### Determination of the biaxial strain in the (0001) plane at which Zr3HfCN3 (R3m) attains a specified density

The question considered is which biaxial strain in the (0001) plane brings the density of Zr3HfCN3 (R3m) to 8.418 g/cm³, with a tolerance of 0.020 g/cm³. It is answered by PBE calculations in VASP. Calculations are available only at the following settings: -1.2, 0, +1.2 and +2.4 %.

The run at 0 %, the first of the series, gives 8.563 g/cm³.

As stretching a crystal usually lowers its density, and the value obtained so far was too high, the search continued with +1.2 %. The result was 8.432 g/cm³.

The result is close enough to 8.418 g/cm³, so no further runs are needed. The search took two runs.